**Search for the strain along [1-100] under uniaxial stress at which ZrWC2 (P-6m2) reaches a given volume per atom**

Goal: a volume per atom of 11.721 Å³ for ZrWC2 (P-6m2), within 0.010 Å³, by varying the strain along [1-100] under uniaxial stress. All runs use PBEsol in VASP 6.6.1. Calculations can be run at -1.2, 0, +1.2 and +2.4 % and at no other settings.

The search starts at 0 % with a result of 11.556 Å³. It is known that stretching a crystal usually gives it more volume. As the value so far is too low, +2.4 % is chosen next and yields 11.718 Å³. The tolerance is met, which completes the search after two runs.